For AgBr (rock salt), the share of Ag replaced by Na is to be found at which the band gap equals 5.16 eV to within 0.20 eV. The question is answered by calculations with r2SCAN+D3(BJ), using GPAW. No settings other than 0, 50, 75 and 100 % were considered in the calculations.

The value obtained in the first run, at 50 %, is 1.57 eV.

The value is too low. Since one run does not show which way to go, a second run is made at 75 %. It gives 1.88 eV.

The last step went the right way but not far enough, so 100 %, further on, is taken next. It gives 5.08 eV.

The deviation from the target is within the tolerance. The search was therefore closed.